At what biaxial strain in the (0001) plane does VMoN2 (P-6m2) reach a volume per atom of 9.253 Å³, within 0.020 Å³? I addressed this with a series of PBEsol calculations in the unnamed plane-wave code. Calculations can be carried out only at the following settings: -1, 0, +1 and +2 %.

My first run used 0 % and gave a value of 9.113 Å³. The value obtained so far was too low. Since stretching a crystal usually gives it more volume, I chose +2 % as the next setting, which gave 9.386 Å³.

A straight line through the last two runs reaches the target at about +1.0 %. The nearest available setting is +1 %, which gave 9.249 Å³. The result agrees with the target within the tolerance, and the search was complete after three runs.